### Screening crystals of space group Imm2 for a specified formation energy

The question is which of 12 crystals of space group Imm2 reaches a formation energy of −3.4595 eV/atom to within 0.0800 eV/atom. Candidates are calculated one after another with PBEsol in the unnamed plane-wave code.

The mean nearest-neighbour distance of each candidate is known from earlier calculations and is listed below.

```
candidate    mean nearest-neighbour distance (Å)
La2Al2GaAs                                  2.72
Ag4Au4Sn                                    2.87
SrSc2HfO6                                   2.06
CuAuSn2                                     2.65
In3Sb2As                                    2.70
AlBi3O6                                     2.06
Ca3MgSe4                                    2.77
AlIn2Sb2As                                  2.61
Al3AsP2                                     2.38
Mg2Zn2CdSe5                                 2.51
Ga2InAs3                                    2.48
KYCrO3                                      2.07
```

Earlier work on crystals of space group Imm2 shows that a larger mean nearest-neighbour distance is mostly found together with a higher formation energy, and this is used to direct the search. The first candidate is Ag4Au4Sn, and its formation energy comes out at −0.0639 eV/atom. This is too high, so a crystal with a smaller mean nearest-neighbour distance is taken next: SrSc2HfO6, with 2.06 Å. It gives −3.4046 eV/atom. This is the crystal that was sought, and the search ends.